Among 12 crystals that contain gallium, we look for a maximum zone-centre phonon frequency without LO shift of 258.5 cm⁻¹, within 20.0 cm⁻¹. Calculations with PET-MAD-S 1.6 in UPET 0.3.1 handle one candidate at a time. The following table shows the mean nearest-neighbour distance of each candidate. These values come from earlier calculations.

| candidate | structure | mean nearest-neighbour distance (Å) |
|---|---|---|
| Ga2In2Sb3As | Pm | 2.61 |
| Y3Sc2GaN6 | Cm | 2.24 |
| GaAl3As4 | Amm2 | 2.46 |
| Al2GaInSe6 | P-3m1 | 2.53 |
| GaAuAsP | Pm | 2.38 |
| YGa2BN4 | P3m1 | 1.84 |
| AlGa3Bi4 | P-43m | 2.75 |
| Ga3SbAsP | P3m1 | 2.44 |
| Ga4SbAs2P | P3m1 | 2.45 |
| Ga2AsCl | Pmn2_1 | 2.42 |
| Y6ScGaN8 | P2/m | 2.36 |
| Ga2TeS2 | I4/mmm | 2.70 |

For crystals that contain gallium, the mean nearest-neighbour distance and the maximum zone-centre phonon frequency without LO shift tend to move in opposite directions. Earlier results show that a larger mean nearest-neighbour distance mostly means a lower maximum zone-centre phonon frequency without LO shift. The search follows that hint. The search opens with YGa2BN4. Its maximum zone-centre phonon frequency without LO shift is 1172.0 cm⁻¹. That is too high, so the next candidate should have a larger mean nearest-neighbour distance. The choice is Ga2TeS2, whose mean nearest-neighbour distance is 2.70 Å. It gives 248.4 cm⁻¹. This crystal is the one the search was looking for.